Target: a mean nearest-neighbour distance of 2.4024 Å for MnAlFe2 (Heusler), within 0.0020 Å. I vary the pressure and calculate with PBEsol, using VASP. The available settings are 0, 3, 6 and 12 GPa, and nothing in between.

At 0 GPa the result is 2.4231 Å. Current result: too high. Because pressure usually brings the atoms closer together, the next setting is 3 GPa. It gives 2.4128 Å. A straight line through the last two runs reaches the target at about 6.0 GPa. The nearest setting available is 6 GPa, which gives 2.4031 Å. This result is within the tolerance, so no further runs are needed.